Using GPAW 26.7.0 with PBEsol, I searched for the share of Li replaced by Mg at which the density of Li (bcc) comes to 1.565 g/cm³, within 0.060 g/cm³. The runs are limited to the following settings: 0, 25, 50, 75 and 100 %.

At 0 % the result is 0.564 g/cm³. The value from the first run is too low, and that run used the end setting of the range. So the only settings worth trying are on the opposite side. With 50 % the result is 1.301 g/cm³. A straight line through the last two runs reaches the target at about 68 %. The nearest available setting is 75 %, which gives 1.560 g/cm³. That meets the target of 1.565 g/cm³ within the tolerance. The search is finished.